# AlF3 (ReO3 type): solving for the biaxial strain in the (001) plane at a given density

We want the biaxial strain in the (001) plane at which AlF3 (ReO3 type) has a density of 3.12 g/cm³, to within 0.01 g/cm³. The runs use PBEsol in Quantum ESPRESSO. The available settings are -3, -2, -1 and 0 %. There are no runs at any other setting.

Starting point: -2 %, which gives 3.06 g/cm³. The value so far is too low. Since stretching a crystal usually lowers its density, the next setting to try is -3 %, on the side that this points to. It gives 3.12 g/cm³. That meets the target of 3.12 g/cm³ within the tolerance, which ends the search.